# Finding the biaxial strain in the (001) plane that gives CoSi2 (fluorite) a chosen volume per atom

For CoSi2 (fluorite), a volume per atom of 12.711 Å³ is targeted, with a tolerance of 0.020 Å³. The biaxial strain in the (001) plane is varied, and each setting is calculated with PBEsol in VASP. The available runs cover the settings -2, -1, 0, +1 and +2 %. No other setting can be run.

The first run, at −2 %, gives 12.316 Å³. The value obtained so far was too low. It is known that stretching a crystal usually gives it more volume. The next run therefore used 0 %, on the side this points to. It gave 12.497 Å³. Drawing a straight line through the last two points places the target near +2.4 %. At +2 %, the nearest setting, the result is 12.715 Å³. The run at +2 % gives 12.715 Å³, which meets the target. In total, three runs were needed.

The runs described above are summarised below in chronological order.

| strain (%) | volume per atom (Å³) |
|---|---|
| −2 | 12.316 |
| 0 | 12.497 |
| 2 | 12.715 |